# Lattice parameter c of KPb2PCl2 (P-6m2) as a function of pressure

At which pressure does KPb2PCl2 (P-6m2) reach a lattice parameter c of 11.48 Å, to within 0.02 Å? This is settled by PET-MAD-S 1.6 calculations run in UPET 0.3.1. Only 0, 2, 4, 6 and 8 GPa are available as settings for the runs.

The search starts at 0 GPa, which gives 11.65 Å.

Because pressure usually shortens the lattice parameters, a value that is too high means stepping toward 2 GPa. Result: 11.49 Å.

Close enough to 11.48 Å. Done after two runs.